Our question concerns As4Se3S3 (single layer): what strain along a shortest lattice vector under uniaxial stress brings its minimum direct gap to 3.54 eV, give or take 0.01 eV? To find out, we run PBE0@PBE calculations in GPAW. The structures entering these calculations come from an earlier relaxation with PBEsol. Only 0, +1, +2 and +4 % are available as settings for the runs, and any answer must be chosen from among them.

As a starting point we take 0 %, and the result is 3.43 eV.

Run one took an extreme setting and fell short. Settings on one side are all that is left. Trying +2 % gives 3.53 eV. At +2 % the result of 3.53 eV lies within the tolerance, and after two runs the search is complete.